## Volume per atom of KNiF3 (cubic perovskite) as a function of biaxial strain in the (001) plane

The aim is to find the biaxial strain in the (001) plane at which the volume per atom of KNiF3 (cubic perovskite) reaches 13.40 Å³, within 0.03 Å³. This is determined with PBE calculations in Quantum ESPRESSO. Runs are available at -0.75, 0, +0.75 and +1.5 % and at no intermediate or further settings.

Starting at 0 %, the calculated value is 13.48 Å³.
So far the result is too high. From physics, stretching a crystal usually gives it more volume. Accordingly, -0.75 % was run next, and it gave 13.35 Å³.
Neither -0.75 % nor 0 % gives a result within the tolerance, although 13.40 Å³ lies between the two, and no setting lies between them. Of the two, -0.75 % is closer, with 13.35 Å³. A linear estimate puts the target at about -0.46 %.